Target: a density of 4.652 g/cm³ for Ga3AsP2 (P3m1), within 0.005 g/cm³. Variable: biaxial strain in the (0001) plane. Method: CHGNet 0.3.0+D3(BJ) in the chgnet package. The available settings are limited to -1.6, -0.8, 0, +0.8 and +1.6 %.

At 0 % the result is 4.585 g/cm³.

The value is too low. Since stretching a crystal usually lowers its density, the next setting is -0.8 %, which gives 4.618 g/cm³.

From a straight line through the two latest results, the target is expected near -1.62 %. At -1.6 %, the nearest setting available, the result is 4.649 g/cm³.

The target is 4.652 g/cm³, and this result is within tolerance. The search ends after three runs.